This entry determines the share of Zn replaced by Mg at which the formation energy of Zn5HgSe2S4 (Cm) reaches -1.364 eV/atom, within 0.030 eV/atom, using r2SCAN calculations in VASP 6.6.1. Calculations are available only at the following settings: 0, 20, 60, 80 and 100 %.

Starting at 20 % yields -0.901 eV/atom. Too high, and with only one point the trend is unknown. A run at 60 % gives -1.123 eV/atom.

The last step went the right way but not far enough, so the next run goes further, to 100 %. It gives -1.362 eV/atom. The search is complete after three runs, since the result lies within the tolerance.